Task: find the share of Ga replaced by In at which the volume per atom of AlGa2P3 (Imm2) reached 21.70 Å³, within 0.20 Å³. Calculations were run with PBE in the unnamed plane-wave code. We could run the calculations at 0, 25, 50, 75 and 100 %, and at no other settings.

A first calculation at 0 % gave 20.88 Å³. The first run had used a setting at one end of the range, and its result was too low. Only settings on one side were left, so 25 % came next. It gave 21.71 Å³. This result was close enough to the target of 21.70 Å³, within the tolerance, and the search was finished. Interpolated between runs: exactly 21.70 Å³ at about 24.7 %.